Our aim was to find a candidate among 9 crystals with the zinc-blende structure with a band gap within 0.06 eV of 1.17 eV. The calculations were done one crystal at a time in GPAW 26.7.0 with PBEsol+D3(BJ). For the crystal structures we relied on a previous relaxation done with r2SCAN.

For every candidate the mean atomic mass is already known, and we list it here.

```
candidate,mean atomic mass (u)
GaSb,96
GaN,42
GaP,50
GaBi,139
GaAs,72
HgS,116
InSb,118
CdTe,120
InAs,95
```

Our choice was guided by earlier results for crystals with the zinc-blende structure, where those with a higher mean atomic mass mostly have a smaller band gap. The first candidate is HgS, and its band gap comes out as 0.00 eV. This is too low, so next we tried a crystal with a lower mean atomic mass: GaAs, whose mean atomic mass is 72 u. It gives 0.46 eV. That falls short of the target. Moving to a lower mean atomic mass, we tried GaN at 42 u, which gives 1.80 eV. A straight line through the last two results puts the target at a mean atomic mass of about 56 u. Of the candidates left, GaP comes nearest (50 u), and it gives 1.49 eV. So the search stops here. To reach the target of 1.17 eV, the mean atomic mass would need to lie between 50 u and 72 u, judging from our results and the rule behind the search. None of the untried candidates has a mean atomic mass in that window. The nearest result came from GaP, at 1.49 eV.